Selecting one of the crystals that contain yttrium by its band gap

This section searches 14 crystals that contain yttrium for a band gap of 1.206 eV, with a tolerance of 0.070 eV. The band gap is calculated for each candidate in turn, with rSCAN in GPAW. The crystal structures had been relaxed with r2SCAN before these calculations.

Below, each candidate is listed with its mean atomic mass, which is known beforehand.

```
candidate,mean atomic mass (u)
Y3ScGa2N6 (C2/m),45
YHg (CsCl type),145
Y3TlC (Pm-3m),97
YScO3 (P3m1),36
YSc4InN6 (C2/m),39
YPb3 (Cu3Au type),178
YGa5N6 (P-3m1),43
YIr2 (cubic Laves),158
YIn5N6 (P-3m1),62
Y2AlInN4 (P3m1),47
NaYCo4O8 (F-43m),34
YAl2 (cubic Laves),48
Y2WO6 (Cmce),51
YGa3 (Cu3Au type),75
```

The choice is guided by a trend seen in earlier results for crystals that contain yttrium: those with a higher mean atomic mass mostly show a smaller band gap. Starting with YGa5N6, the band gap comes out at 0.969 eV. Since the value is too low, the search turns to a lower mean atomic mass, choosing NaYCo4O8 (34 u). It gives 1.751 eV. A straight line through the last two results puts the target at a mean atomic mass of about 40 u. Among the crystals left, YSc4InN6 comes nearest, at 39 u, and gives 1.188 eV. With this result the target is met, and the search among the crystals is complete.